At which biaxial strain in the (0001) plane does the minimum direct gap of AlN (wurtzite) come to 4.175 eV, within 0.040 eV? PBE calculations in FLEUR were used to find out. All calculations used structures previously relaxed at the PBEsol level. The available runs covered 0, +1.2, +2.4 and +3.6 %, and nothing in between or beyond.

Run one was done at +3.6 % and gave 3.463 eV. Since the first run was already at the limit of the range and gave too low a value, the remaining settings all lay in one direction. +1.2 % was selected next. Result: 3.937 eV. A linear estimate from the last two results put the target at about 0.0 %. The run was made at 0 %, the closest setting, and gave 4.181 eV. This was within the tolerance, and the search ended after three runs.